### Biaxial strain in the (010) plane required for a specified density in ZnAl6SiN8 (Pm)

This memo records a search for the biaxial strain in the (010) plane at which ZnAl6SiN8 (Pm) has a density of 3.51 g/cm³, within 0.01 g/cm³, using PBE in the unnamed code. Runs are available only at the following settings: -1.5, -0.75, 0, +0.75 and +1.5 %.

Starting at 0 %, the calculation gives 3.58 g/cm³. Stretching a crystal usually lowers its density. With the value too high, this points to +1.5 % as the next setting. Result: 3.51 g/cm³. The target of 3.51 g/cm³ is met within tolerance, and the search stops here.